At which biaxial strain in the (001) plane does the in-plane stress of AlIn7N8 (Pm) reach −2.612 GPa, within 0.200 GPa? Calculations with PBE in VASP answer this. Calculations are available only at the following settings: -1, -0.5, +0.5 and +1 %.

We start at −0.5 % and obtain −1.283 GPa.

The value so far is too high. Since more stretching needs more tensile stress, the next run moves to −1 %, which gives −2.597 GPa.

With this value inside the tolerance, no further runs are needed.